We search among 14 crystals of space group I4/mmm that contain oxygen for one with a volume per atom of 18.4 Å³ within 0.4 Å³, computing one candidate after the other with r2SCAN in the unnamed plane-wave code. The mean atomic mass is known beforehand for every candidate, as the table shows.

```
candidate      mean atomic mass (u)
Ba2SnO4                        65.3
SrLi2Ta2O7                     47.9
Sr4Hf3O10                      61.5
Ta2FeRuPb4O12                  77.0
Li2Ta2PbO7                     57.9
Bi2SeO2                       105.8
Ba4ZrHf2TiO12                  61.9
Sr2Ti2Bi2OF2                   82.5
Sr2Ti2Sb2OF2                   63.2
Zr3TiO8                        37.5
NaCuO                          34.2
Ba2Ti2S5O                      54.7
Mg3Zn2O5                       28.4
P2SeO2                         34.6
```

To choose candidates, we use a trend from earlier results: among crystals of space group I4/mmm that contain oxygen, a higher mean atomic mass mostly comes with a larger volume per atom. Li2Ta2PbO7 comes first. Its volume per atom is 11.9 Å³. Since the value is too low, we choose Bi2SeO2, with a higher mean atomic mass of 105.8 u, and obtain 18.6 Å³. With this the target 18.4 Å³ is reached, and this crystal is our answer. The search uses two runs.